The share of Al replaced by In required for a set band gap in AlN (wurtzite)

We seek the share of Al replaced by In at which AlN (wurtzite) has a band gap of 2.25 eV, to within 0.20 eV. The band gap is calculated with r2SCAN+D4 using the unnamed code. Consider only 0, 25, 50 and 75 %, since runs at any other setting are not possible here.

We begin at 25 % and obtain 2.79 eV. Too high. To learn which way to move, a second run follows at 0 %, giving 4.95 eV.

The previous change went the wrong way. Going to the other side, at 50 %, gives 1.66 eV. The search ends without a setting that meets the target 2.25 eV. The results for the neighbouring settings 25 % and 50 % bracket it, yet both lie outside the tolerance. Setting 25 % comes closest, with 2.79 eV. By linear interpolation, the target would be reached at about 37 %.